This search asks which thickness of a film with (001) faces gives TiSi2 (Cmcm) a work function of 4.213 eV, within 0.010 eV. The calculations are done with revPBE in VASP. The geometries used here come from an earlier relaxation with PBEsol. Runs can be done at 3.6, 5.3, 7.1 and 8.9 Å, but not at any setting in between or beyond.

We start at 5.3 Å and get 4.321 eV.

We are above the target, and with only one run we cannot say which way to go. Trying 3.6 Å gives 4.210 eV.

That is close enough to the target of 4.213 eV, so the search ends after two runs.